Search over biaxial strain in the (001) plane for a target strain normal to the plane of ZrSiS (P4/nmm)

Calculations with MACE-MPA-0 in MACE 0.3.16 are used to find the biaxial strain in the (001) plane at which the strain normal to the plane of ZrSiS (P4/nmm) comes to −0.259 %, within 0.050 %. Calculations can be carried out only at the following settings: -1, -0.5, +0.5 and +1 %.

A first run was made at +1 %, giving −0.475 %. With the value so far being too low, the search is moved towards −0.5 %, because a crystal that is stretched in a plane usually gets thinner across it. This run gives 0.257 %. According to a straight line through the last two points, the target lies at about +0.56 %. A run at the nearest setting, +0.5 %, yielded −0.241 %. The value is accepted, since it falls within the tolerance of the target. The search ends after three runs.